**SnSiO4 (P2): finding the biaxial strain in the (001) plane that gives the wanted minimum direct gap**

The task is to find the biaxial strain in the (001) plane that brings the minimum direct gap of SnSiO4 (P2) to 5.646 eV, within 0.007 eV. Calculations with GLLB-SC in GPAW 26.7.0 answer it. The crystal structures come from an earlier relaxation with PBEsol. At present the workflow accepts just the settings -2, -1, 0, +1 and +2 %.

We begin with a run at -2 %, which gives 5.502 eV. At the outermost setting the first run gives a value that is too low. The remaining candidates all lie on one side, and the next run, with 0 %, gives 5.600 eV. By a linear estimate, the target lies at about +0.9 %. The run at +1 %, the nearest available setting, gives 5.623 eV. A linear estimate from the last two runs puts the target near +2.0 %. We run the nearest available setting, +2 %, and get 5.645 eV. The value is close enough to 5.646 eV, so no further runs follow.

All runs so far appear in the following table in the order in which they were made.

| strain (%) | minimum direct gap (eV) |
|---|---|
| -2 | 5.502 |
| 0 | 5.600 |
| 1 | 5.623 |
| 2 | 5.645 |